Candidate by candidate, PBEsol calculations in SIESTA test 10 crystals that contain niobium for a density of states near the Fermi level within 0.01 states/eV per atom of 0.56 states/eV per atom.

From earlier calculations, the volume per atom of each candidate is known. The values are as follows.

| candidate | volume per atom (Å³) |
|---|---|
| NbNiSi2Ge2 (F222) | 14.47 |
| NbB2 (P6/mmm) | 9.14 |
| NbAu3 (P4/mmm) | 17.16 |
| TiNb2SiC4 (P3m1) | 12.83 |
| Sr2NbRuO6 (I4/m) | 12.37 |
| NbW2Si6 (C222) | 13.67 |
| Nb3AgPtW3 (Pmmm) | 16.42 |
| Zr2Ti2NbN5 (Immm) | 10.67 |
| NbW2CN2 (Amm2) | 10.38 |
| TiNbN2 (I4_1/amd) | 10.02 |

For crystals that contain niobium, earlier results link the two properties: where the volume per atom is larger, the density of states near the Fermi level is mostly higher too. That pattern steers the search.

1. We begin with NbW2CN2, which gives 0.31 states/eV per atom.
2. Too low. We turn to NbW2Si6, whose volume per atom is larger at 13.67 Å³, and obtain 0.25 states/eV per atom.
3. NbW2Si6 goes the wrong way, which shows that the volume per atom alone does not decide the outcome. We carry on. To raise the value, we try NbAu3, with a volume per atom of 17.16 Å³, which is larger. It returns 0.56 states/eV per atom.

With that, the search finds its crystal and ends.